The minimum direct gap of AlB5N6 (Amm2) as a function of pressure

The question here concerns AlB5N6 (Amm2): for what pressure is its minimum direct gap equal to 2.871 eV, within 0.010 eV? I address it with rev-vdW-DF2, as implemented in VASP 6.6.1. The available data are limited to the settings 0, 1.5, 3, 4.5 and 6 GPa.

I started the search at 1.5 GPa, where the value comes out as 2.795 eV. The result falls short of the target. To learn which way to proceed, I ran a second calculation at 0 GPa, with the result 2.870 eV. This meets the target of 2.871 eV within the tolerance, which concludes the search.